Searching point defects in crystals that contain carbon for a chosen change in volume per atom

The question is which of 8 point defects in crystals that contain carbon has a change in volume per atom of 5.48 %, within 0.30 %. The change in volume per atom is calculated for one candidate at a time with AM05 in Quantum ESPRESSO 7.5.

Each candidate has a distance to the site's neighbours from earlier calculations. These values are collected in the table.

```
candidate   crystal structure    defect  mean distance to neighbours (Å)
ZrNb3Si2C6               P3m1   16.7% N                             1.79
Zr6CN5                  P-3m1     20% S                             2.64
TaMo2C3                 P-6m2   16.7% S                             2.47
Si4Ge3C                 P-43m    25% Al                             2.04
TaNbC2                  P-6m2     25% O                             2.16
Nb6C5                    C2/m     20% O                             2.28
Ti2C                    Fd-3m     25% S                             2.28
GeSn3C2                P6_3mc  16.7% Ga                             2.15
```

For point defects in crystals that contain carbon, the distance to the site's neighbours and the change in volume per atom tend to rise together. A larger distance to the site's neighbours usually means a larger change in volume per atom. The search uses this pattern. For Zr6CN5 with 20% S, the first candidate, the change in volume per atom is 7.44 %. The target is lower. Hence Nb6C5 with 20% O is tried, whose distance to the site's neighbours is smaller at 2.28 Å. Its value is −0.53 %. If the last two results are joined by a straight line, the target corresponds to a distance to the site's neighbours of roughly 2.55 Å. Among those not yet calculated, TaMo2C3 with 16.7% S (2.47 Å) is nearest, and the result is 5.40 %. This result meets the target of 5.48 %. The search ends with this crystal.